### Search over biaxial strain in the (001) plane for a chosen volume per atom of KNbCu2Se4 (Ama2)

Using PBE in VASP, I searched for the biaxial strain in the (001) plane at which KNbCu2Se4 (Ama2) has a volume per atom of 27.165 Å³, to within 0.050 Å³. The available runs cover -2.4, -1.6, -0.8 and 0 % and nothing in between.

Starting at -1.6 %, I obtain 26.388 Å³. At this point the value was too low, and it is known that stretching a crystal usually gives it more volume. Following that, I tried -0.8 %, which gave 26.756 Å³. A straight line through the last two runs reaches the target at about +0.09 %. The nearest setting available is 0 %, which gives 27.130 Å³. That is within the tolerance, so I ended the search here after three runs.

For reference, here are all the runs from this entry, in the order they were made.

| strain (%) | volume per atom (Å³) |
|---|---|
| -1.6 | 26.388 |
| -0.8 | 26.756 |
| 0 | 27.130 |